Using MACE-MPA-0 in MACE 0.3.16, we look for the shear strain between [100] and [001] at which the mean nearest-neighbour distance of NbV (Cmmm) comes to 2.6771 Å, with a tolerance of 0.0010 Å. The calculations are possible at 0, +0.75, +1.5 and +2.25 % and at no other setting.

At 0 %, our first run yields 2.6863 Å. I start at one end of the range, and the result is too high. This leaves settings on one side only. With +0.75 %, the value becomes 2.6767 Å.

This lies within the tolerance of the target, so the search ends after two runs. By interpolation between the runs, the value of exactly 2.6771 Å corresponds to about +0.719 %.